Finding the thickness of a film with (111) faces that gives Ga2Au (antifluorite) a target mean nearest-neighbour distance

At which thickness of a film with (111) faces does the mean nearest-neighbour distance of Ga2Au (antifluorite) come to 2.6100 Å, within 0.0010 Å? To answer this, PET-MAD-S 1.6 calculations are run in UPET at several settings. Runs are available only at the following settings: 3.5, 7, 10.5 and 14 Å.

At 14 Å, the first calculation gives 2.6147 Å.

The first run used the setting at one end of the available range, and its result was too high. Only settings on one side of it remain, so the next run uses 7 Å, which gives 2.6094 Å. This result is within the tolerance, so the search ends here.